Tuning the lattice parameter c of Si3Ge2SnC2 (Cmm2) by pressure

For Si3Ge2SnC2 (Cmm2), the pressure is sought at which the lattice parameter c equals 5.293 Å to within 0.007 Å. The runs are done with PET-OMat-S in UPET. The available settings are limited to 0, 2.5, 5 and 7.5 GPa.

At 2.5 GPa, the first result is 5.334 Å. So far the value was too high. The next setting, 5 GPa, lies on the side indicated by the fact that pressure usually shortens the lattice parameters. Its result was 5.289 Å. With 5.289 Å at 5 GPa, the target of 5.293 Å is met after two runs. Exactly 5.293 Å would follow at about 4.78 GPa, by interpolation between the runs.